## Finding the share of In replaced by Al that gives In4As3P (Pmm2) a target volume per atom

Which share of In replaced by Al brings the volume per atom of In4As3P (Pmm2) to 23.6 Å³, within 0.3 Å³? The answer is sought with PET-OMAD-S in UPET 0.3.1. Calculations are available only at the following settings: 0, 25, 50, 75 and 100 %.

Starting at 100 %, the run gives 22.2 Å³. The opening run took the outermost setting and fell short of the target. This leaves a single direction open. Moving to 75 % gives 23.4 Å³. Here the result meets the tolerance, and the search ends.